Effect of pressure on the lattice parameter c of Sn3SeS5 (P3m1), with a target value in view

I search for the pressure that brings the lattice parameter c of Sn3SeS5 (P3m1) to 17.7816 Å ± 0.0300 Å, calculating with r2SCAN+rVV10 in VASP. I can run calculations only at the following settings: 0, 0.5, 1 and 1.5 GPa.

I start at 1 GPa and obtain 17.5611 Å. So far the result is too low. Because pressure usually shortens the lattice parameters, the next run used 0.5 GPa. It gives 17.7618 Å. It matches the target of 17.7816 Å within the tolerance. Search complete.